## Screening of crystals that contain aluminium for a given band gap

We sought the crystal among 10 crystals that contain aluminium whose band gap is 2.6 eV, within 0.1 eV. The band gap was calculated for one candidate at a time with PBEsol in SIESTA. Structural relaxation was carried out earlier with a separate method, PBE.

For all candidates, the mean atomic mass is known in advance, as listed below.

| candidate | structure | mean atomic mass (u) |
|---|---|---|
| Sc2Al5BN8 | P3m1 | 21.73 |
| AlGa2InSb4 | Pm | 96.04 |
| AlGa2InO6 | Cm | 37.72 |
| Ti2AlNi2P | R3m | 45.18 |
| Al2GaInSb2As2 | Fmm2 | 78.98 |
| Al3Cu2 | R-3m | 41.61 |
| GaAl3N4 | P6_3mc | 25.84 |
| Al2GaInSb2As2 | Cc | 78.98 |
| AlCo2Bi | P2_1 | 88.46 |
| Al3GaPN3 | P6_3mc | 27.96 |

Earlier results for crystals that contain aluminium show that those with a higher mean atomic mass mostly have a smaller band gap. This trend guides the choice of candidates.

1. AlCo2Bi was calculated first and gave a band gap of 0.0 eV.
2. To raise the result, the next candidate needed a lower mean atomic mass. Al3GaPN3, with 27.96 u, gave 1.0 eV.
3. Since the value was below the target, we chose a crystal with a lower mean atomic mass. The choice was Sc2Al5BN8, at 21.73 u, which gave 2.6 eV.

It is therefore the crystal that was looked for. The search required three runs.